Target: an electron affinity of 3.637 eV for MoS2 (single layer), with a tolerance of 0.010 eV. We vary the strain along the line at right angles to a shortest lattice vector under uniaxial stress and calculate each case with HSE06@PBE in GPAW. We used structures already relaxed with PBEsol and did not relax them again. Any run has to use one of -1.6, -0.8, 0, +0.8 and +1.6 %. Settings in between are not available.

Starting from 0 %, we obtain 3.695 eV.

Too high, and with a single point the direction is unclear. A second run at -0.8 % gives 3.638 eV. This is close enough to 3.637 eV, within the tolerance. The search ends after two runs.